Which pressure gives Co4Si3Ge (R3) a volume per atom of 10.656 Å³, within 0.010 Å³? We find out by calculation with PET-OMAD-S in UPET 0.3.1. Runs are available only at 0, 1.5, 3 and 4.5 GPa.

First run: at 0 GPa, the result is 10.873 Å³. At this point the value is too high. A known fact helps here: pressure lowers the volume per atom. It points the search toward 1.5 GPa. The value for 1.5 GPa is 10.798 Å³. Fitting a straight line to the last two runs gives about 4.3 GPa. So the next run is at 4.5 GPa. It gives 10.657 Å³. The target was 10.656 Å³. This result lies within the tolerance, so we stop after three runs.